Among 11 films with (101) faces that contain oxygen, which reaches an ionisation energy of 7.00 eV to within 0.20 eV? Unnamed-code calculations with r2SCAN, one candidate at a time, will tell. For every candidate, the mean nearest-neighbour distance is already available from previous calculations and is listed below.

| candidate | crystal structure | film | mean nearest-neighbour distance (Å) |
|---|---|---|---|
| GdNbO4(101) | I4_1/a | 9.4 Å | 1.94 |
| BiVO4(101) | I4_1/a | 4.7 Å | 1.77 |
| Ba3Lu2O6(101) | I4/mmm | 12.6 Å | 2.25 |
| MgTaNbO6(101) | P-42_1m | 8.4 Å | 1.90 |
| LaZnPO(101) | P4/nmm | 7.3 Å | 2.33 |
| ScVO4(101) | I4_1/a | 8.8 Å | 1.77 |
| TiO2(101) | I4_1/amd | 10.5 Å | 1.86 |
| LaClO(101) | P4/nmm | 14.2 Å | 2.57 |
| GeO2(101) | P4_12_12 | 4.1 Å | 1.76 |
| HfGeO4(101) | I4_1/a | 13.2 Å | 1.82 |
| ZrO2(101) | P4_2/nmc | 14.7 Å | 2.07 |

Guide for the choice: in earlier results for films with (101) faces that contain oxygen, the ionisation energy was mostly lower where the mean nearest-neighbour distance was larger.

1. We start with LaClO(101) and obtain 6.41 eV.
2. The value falls short of the target, so the next candidate has a smaller mean nearest-neighbour distance. LaZnPO(101), at 2.33 Å, gives 3.00 eV.
3. LaZnPO(101) gives a result further from the target than its mean nearest-neighbour distance would suggest. The mean nearest-neighbour distance is not all that counts, and the search goes on. Since that is too low, BiVO4(101), with a smaller mean nearest-neighbour distance of 1.77 Å, is next. Result: 6.90 eV.

This crystal is the one sought, and the search ends here.